The task is to find the biaxial strain in the (0001) plane at which Ga3InSe4 (P3m1) has a volume per atom of 25.535 Å³, to within 0.030 Å³. I use SevenNet-l3i5+D3(BJ) in SevenNet 0.13.0 for the runs. The workflow only runs at a fixed set of settings, so I can choose among -1.5, -1, -0.5 and 0 % and no other values.

Starting at 0 %, I get 25.702 Å³.

At this point the result was too high. It is known that stretching a crystal usually gives it more volume, so the next run used −0.5 % and gave 25.520 Å³. This result is close enough to the target of 25.535 Å³, and I end the search after two runs.